At which biaxial strain in the (001) plane does the minimum direct gap of YNbSi2O8 (I-4) come to 2.84 eV, within 0.02 eV? The question is addressed by calculations with PBE, carried out in GPAW. Calculations are available only at -3.6, -2.4, -1.2 and 0 %, so the question can be answered only for these settings.

A first calculation is made at 0 % and gives 2.73 eV.

Because the opening run at the extreme end of the range already produced a value below the target, the search could move in one direction only. At −1.2 % the result was 2.84 eV.

That value is acceptable, and the search is complete.